### Strain along [110] under uniaxial stress and the uniaxial stress of TiN (rock salt)

Using tblite with GFN1-xTB, runs for TiN (rock salt) at different values of strain along [110] under uniaxial stress are made until the uniaxial stress comes within 0.300 GPa of 2.817 GPa. Runs can be done at -1, -0.5, +0.5 and +1 % only.

Starting point +0.5 % yields 1.299 GPa. Current result is too low, and more stretching needs more tensile stress. That points to +1 %, which comes out at 2.610 GPa. That is within tolerance, so the search stops here.